The aim is to find the biaxial strain in the (001) plane at which the band gap of In2TeSe (Cm) reaches 0.424 eV within 0.030 eV. Each run uses PBE+D3(BJ) in GPAW. Only the settings -3.6, -2.4, -1.2 and 0 % are available for calculation.

At 0 %, the first run yields 0.217 eV. A value that is too low at the end of the range leaves only one direction open. This was the case for the first run. The next run used -1.2 %. The calculation gave 0.414 eV. The target is met within the tolerance. The search ends with this run.